Which of 12 crystals that contain oxygen has a band gap of 3.685 eV, within 0.200 eV? The candidates were calculated one at a time with PBE in Quantum ESPRESSO 7.5 to answer this.

For each candidate, the formation energy is already known from previous calculations and is shown below.

```
candidate     structure  formation energy (eV/atom)
LuGaO3           I4/mcm                       -2.54
HgSbAsO6           P312                       -0.99
TiWO5              I4mm                       -2.40
Na2O               Pnma                       -1.13
La3LuO6            P3m1                       -3.40
YTaO4              Cmmm                       -3.13
ZnNi2O4          spinel                       -0.96
Lu2ScAlO6            R3                       -3.39
LaHfNO2            Pmma                       -2.69
CrBiPO           P4/nmm                       -0.55
La2Ti2O7          Fd-3m                       -3.29
Y4NbBi2SbO14       C2/m                       -2.55
```

Earlier results for crystals that contain oxygen show that those with a higher formation energy mostly have a smaller band gap, and this guided the choice of candidates.

The first calculation, for LaHfNO2, gives a band gap of 1.390 eV.

Since the result lies below the target, the next candidate has a lower formation energy. It is La3LuO6, at -3.40 eV/atom, and it gives 3.821 eV.

With a result of 3.821 eV, La3LuO6 meets the target of 3.685 eV, and the search ends after two runs.